We ask at which biaxial strain in the (001) plane the density of HfO2 (P2_1/c) reaches 9.77 g/cm³, within 0.02 g/cm³, and answer with PET-OMat-S calculations in UPET. Runs are available at -2, -1, 0, +1 and +2 % and at no other setting.

We start at 0 % and obtain 9.98 g/cm³. It is known that stretching a crystal usually lowers its density. As the present result is too high, the search continues with +1 % and finds 9.88 g/cm³. The linear estimate from the last two runs points to about +2.1 %, so we run at +2 %, the closest available setting. It yields 9.76 g/cm³. With this the search reaches 9.77 g/cm³ within the tolerance and stops.